Selection among crystals of space group P3m1 by elastic constant C13

This section searches 10 crystals of space group P3m1 for an elastic constant C13 of 104.52 GPa within 5.00 GPa, calculating one candidate at a time with MACE-MPA-0 in MACE. Values of the mean nearest-neighbour distance are available for every candidate from prior calculations. They are given in the table.

```
candidate   mean nearest-neighbour distance (Å)
RuMoSiC                                  2.2519
TiNbVN3                                  2.0936
TaCr4CN4                                 2.0496
MgHgSe2                                  2.6386
NiIrRu2                                  2.5999
La5YO9                                   2.4068
LuBiO3                                   2.2913
Al5BAs6                                  2.3836
TiAl2Mo3C2                               2.2693
Al3CoAg2                                 2.6007
```

Within crystals of space group P3m1, those with a larger mean nearest-neighbour distance have in earlier results mostly shown a lower elastic constant C13. The next candidate is chosen with this in mind. For RuMoSiC, the first candidate, the calculation gives 146.64 GPa. This is too high, so a crystal with a larger mean nearest-neighbour distance is taken next: La5YO9, with a mean nearest-neighbour distance of 2.4068 Å. It gives 75.72 GPa. By a linear estimate, the target corresponds to a mean nearest-neighbour distance of about 2.3439 Å. The candidate nearest to this, Al5BAs6 at 2.3836 Å, yields 45.73 GPa. Contrary to expectation, the calculation for Al5BAs6 moves the result away from the target. The mean nearest-neighbour distance is therefore not decisive by itself. The search is continued. Since the value is too low, the search moves to a smaller mean nearest-neighbour distance and takes TiAl2Mo3C2 (2.2693 Å), which yields 125.62 GPa. Joining the two most recent results by a straight line indicates a mean nearest-neighbour distance of about 2.2995 Å. Among those left, LuBiO3 (2.2913 Å) lies nearest and gives 106.65 GPa. The crystal thus meets the target of 104.52 GPa, and no further candidate is examined.